The task is to find a crystal with a band gap of 1.5 eV, within 0.1 eV, among 8 crystals of space group Pm that contain nitrogen. Calculations run one by one with PBE in the unnamed code.

Table of mean nearest-neighbour distances, one per candidate, from earlier calculations:

| candidate | mean nearest-neighbour distance (Å) |
|---|---|
| Hf4GeSnN8 | 2.012 |
| Si2GeN4 | 1.764 |
| Y2Sc3InN6 | 2.164 |
| AlGa2InPN3 | 2.032 |
| HfGe5N8 | 1.868 |
| ScAlGa2N4 | 1.948 |
| ZrSi5N8 | 1.762 |
| AlGa4In3N8 | 1.985 |

Among crystals of space group Pm that contain nitrogen, a larger mean nearest-neighbour distance mostly goes with a smaller band gap. This is known from earlier results. The search uses it to pick candidates. ZrSi5N8 is calculated first. It gives 2.6 eV. The result is above the target. HfGe5N8 has a larger mean nearest-neighbour distance (1.868 Å) and is tried next. It gives 1.5 eV. This crystal fits. The search is complete after two runs.